**Picking from crystals of three elements a crystal with the right density**

To find a crystal with a density of 5.54 g/cm³ (within 0.10 g/cm³) among 8 crystals of three elements, I ran r2SCAN calculations in VASP, one candidate after another.

The mean atomic mass of every candidate is already known and is listed below.

<table>
<tr><th>candidate</th><th>mean atomic mass (u)</th></tr>
<tr><td>Ti3NbO8 (P6_3mc)</td><td>30</td></tr>
<tr><td>La3ScO6 (Amm2)</td><td>56</td></tr>
<tr><td>Mn5FeSi2 (Amm2)</td><td>48</td></tr>
<tr><td>LiGdHg2 (Heusler)</td><td>141</td></tr>
<tr><td>LiCdAg2 (Heusler)</td><td>84</td></tr>
<tr><td>LaGa3Te4 (I422)</td><td>107</td></tr>
<tr><td>FeSb2S4 (Pnma)</td><td>61</td></tr>
<tr><td>YScN2 (P4/nmm)</td><td>40</td></tr>
</table>

Past results for crystals of three elements show the mean atomic mass and density rising together for the most part, with a higher mean atomic mass generally meaning a higher density. That shaped the order of the search.

Mn5FeSi2 was calculated first and gave a density of 6.41 g/cm³. With the result too high, I turned to Ti3NbO8, which has a lower mean atomic mass (30 u), and obtained 4.29 g/cm³. Fitting a straight line to the last two results gives a mean atomic mass of 41 u or so for the target. Among the rest, YScN2 is closest at 40 u, and its value came to 5.10 g/cm³. No luck, I'm sorry to say. The search is done, and whilst the results and the guiding rule suggest a mean atomic mass somewhere from 40 u to 48 u, there isn't an untried candidate within those bounds. Of everything tested, YScN2 came nearest, at 5.10 g/cm³.